At which biaxial strain in the (010) plane does the minimum direct gap of AlIn3N4 (Cm) reach 0.546 eV, within 0.010 eV? We answer this with PBEsol calculations in GPAW 26.7.0. The atomic positions and cells had been relaxed with r2SCAN before these runs. We can only run the calculation at -2.25, -1.5, -0.75 and 0 %. No other settings are available.

The first run, at 0 %, gives 0.372 eV.

We started at an extreme setting. The value there is too low. This leaves settings on one side only. Next comes -1.5 %, with a result of 0.541 eV.

The value matches 0.546 eV within the tolerance, and no further run is needed.